**A target elastic constant C12 among crystals of space group R32**

The question here is which of 8 crystals of space group R32 has an elastic constant C12 of 154.5 GPa, within 2.0 GPa. The elastic constant C12 is calculated for one candidate at a time with PET-MAD-S 1.6 in UPET.

Earlier calculations already provide the volume per atom for every candidate, and these values are collected in the following table.

```json
[
  {"candidate": "TaV2N3", "volume per atom (Å³)": 9.4},
  {"candidate": "AlInS3", "volume per atom (Å³)": 19.7},
  {"candidate": "InAg5", "volume per atom (Å³)": 18.1},
  {"candidate": "Au5Sn", "volume per atom (Å³)": 18.6},
  {"candidate": "TaNb2N3", "volume per atom (Å³)": 10.9},
  {"candidate": "Hf3W3Sb2", "volume per atom (Å³)": 18.6},
  {"candidate": "Ti3W3Sb2", "volume per atom (Å³)": 16.7},
  {"candidate": "Zr3W3Sb2", "volume per atom (Å³)": 18.9}
]
```

Earlier results for crystals of space group R32 indicate that a larger volume per atom mostly goes with a lower elastic constant C12, and the workflow uses this to choose among the candidates.

1. Beginning with Au5Sn, the workflow obtains an elastic constant C12 of 100.0 GPa.
2. This is too low, so the next candidate should have a smaller volume per atom. The choice is TaNb2N3, whose volume per atom is 10.9 Å³, and it gives 134.2 GPa.
3. Since the result lies below the target, a crystal with a smaller volume per atom is taken next: TaV2N3, at 9.4 Å³, which gives 154.9 GPa.

The result matches the target of 154.5 GPa within the tolerance, so the search stops with this crystal.